We want the density of Na2TaNbO6 (P4/m) to be 5.55 g/cm³, within 0.01 g/cm³. The question is which biaxial strain in the (001) plane gives this. Calculations with PBE in VASP answer it. Calculations are available only at 0, +1, +2 and +3 %.

We start at 0 %. The result is 5.64 g/cm³.

The value so far is too high. We know that stretching a crystal usually lowers its density. So the next setting is +1 %, on the side this points to. It gives 5.55 g/cm³. The target of 5.55 g/cm³ is reached within the tolerance. The search ends after two runs.